The mean nearest-neighbour distance of MnFe2 (C2/m) is to be brought to 2.4319 Å, within 0.0030 Å, by choosing the biaxial strain in the (010) plane. MACE-MPA-0 calculations in MACE 0.3.16 are used. Runs can be made at -2.4, -1.6, -0.8 and 0 % only.

A first calculation at 0 % yields 2.4413 Å. The result so far was too high. Since stretching a crystal usually moves its atoms apart, the next run used -0.8 %. It gave 2.4260 Å. Between the neighbouring settings -0.8 % and 0 %, the result crosses the target of 2.4319 Å. Both results remain outside the tolerance. Of the two, -0.8 % comes closest, with 2.4260 Å. By a straight line, the target would be reached at about -0.49 %.